This search determines the thickness of a film with (0001) faces that brings the minimum direct gap of LiNbO3 (R-3) to 6.018 eV, within 0.006 eV. Calculations use HSE06@PBE and are performed in GPAW. Atomic positions and cell parameters were taken from a preceding PBEsol relaxation. Runs are available only at the following settings: 4.7, 9.5, 14.2 and 18.9 Å.

First run: setting 14.2 Å, result 5.937 eV. This is below the target. One run does not show in which direction to move, so a second run is made at 4.7 Å. It gives 6.050 eV. The target lies between the results at 4.7 Å and 14.2 Å. The next run is at 9.5 Å, which lies between them, and gives 6.016 eV. The result agrees with the target of 6.018 eV within the tolerance. The search is complete after three runs.